From a set of 14 crystals that contain indium, a crystal with an effective electron mass of 0.531 mₑ, within 0.020 mₑ, is to be found by successive PBE+D3(BJ) calculations with GPAW. For each candidate, the minimum direct gap obtained in earlier calculations is summarised in the table below.

| candidate | structure | minimum direct gap (eV) |
|---|---|---|
| Ga7InSe8 | P3m1 | 0.66 |
| GaIn3Se3S | Pm | 0.40 |
| Al3InSb2As2 | P-4m2 | 0.93 |
| InAgCl4 | C2/m | 1.87 |
| InB5N6 | P-62m | 3.23 |
| In2PCl | R3m | 1.22 |
| Ga5InSe6 | Cm | 0.66 |
| Ga6In2TeSe7 | P3m1 | 0.42 |
| Ga6In2Se5S3 | P3m1 | 0.78 |
| AlInO3 | P6_3/mmc | 2.62 |
| Ga2In6Se5S3 | P3m1 | 0.46 |
| In8Te2Se3S3 | Pm | 0.45 |
| Ga2In6Se5S3 | Pm | 0.56 |
| GaInSe2 | Pm | 0.48 |

Candidates are selected on the basis that, for crystals that contain indium, earlier results mostly link a larger minimum direct gap with a larger effective electron mass.

1. The search begins with Ga5InSe6, for which an effective electron mass of 0.099 mₑ is calculated.
2. The value falls short of the target, so a candidate with a larger minimum direct gap is chosen. For AlInO3 (2.62 eV), 0.270 mₑ is obtained.
3. Since this result is too low, a crystal with a larger minimum direct gap is selected next: InB5N6, with 3.23 eV, which gives 0.996 mₑ.

The search was concluded without a match. Based on the results obtained and the selection rule applied, the sought crystal is expected to have a minimum direct gap between 2.62 eV and 3.23 eV, but no untried candidate falls within this interval. The closest result, 0.270 mₑ, was obtained for AlInO3.